At which biaxial strain in the (0001) plane does the strain normal to the plane of NiCu3 (R-3m) reach -0.72 %, within 0.10 %? Calculations with MEAM in LAMMPS answer this. Runs are available only at -2, -1, +1 and +2 %.

The search starts at -1 %, which gives 0.62 %. It is known that a crystal that is stretched in a plane usually gets thinner across it. The value so far being too high, +1 % was chosen next and gave -0.67 %. This meets the target of -0.72 % within the tolerance, and the search stops after two runs.